### The lattice parameter c of InN (wurtzite) as a function of pressure

We searched for the pressure that brings the lattice parameter c of InN (wurtzite) to 5.653 Å within 0.004 Å, calculating each setting with LDA in SIESTA. Calculations are available only at 0, 1.5, 3 and 6 GPa, so the answer is limited to these settings.

A first calculation at 0 GPa yields 5.696 Å.

It is known that pressure usually shortens the lattice parameters. As the value so far is too high, the search turned to 1.5 GPa, where the result was 5.674 Å.

From a straight line through the two latest points, the target should lie at about 2.9 GPa. The closest setting, 3 GPa, gives 5.653 Å.

This lies within the tolerance around the target of 5.653 Å, so the search ends after three runs.